Let us find, among 12 crystals that contain tungsten, one whose density is 6.97 g/cm³ within 0.30 g/cm³. We calculate the candidates one by one with WC in SIESTA 5.4.2.

We already know the mean atomic mass of every candidate, as listed below.

```
candidate          mean atomic mass (u)
CoWP (Pnma)                       91.25
W3Mo2Si10 (Fmmm)                  68.28
VW3O8 (C2/m)                      60.87
W2MoSi6 (C222)                    70.24
WMoSi2C4 (P3m1)                   48.00
Ta3Ru5W2 (P4/mmm)                141.59
HfNbW2C4 (Pmm2)                   85.89
TaWN (P3m1)                      126.27
Hf2VWO8 (Cmmm)                    59.98
TiNbW2C4 (Pmm2)                   69.56
TaWTe3S (Pm)                     129.94
KCuWCl6 (F-43m)                   55.46
```

This trend holds for crystals that contain tungsten in earlier results: a higher mean atomic mass mostly comes with a higher density. It helps us decide which candidate to try.

1. The first candidate is HfNbW2C4. Its density comes out as 12.72 g/cm³.
2. Since the result exceeds the target, the next candidate has a lower mean atomic mass. This is WMoSi2C4 (48.00 u), which gives 6.89 g/cm³.

So this crystal is the one we were looking for.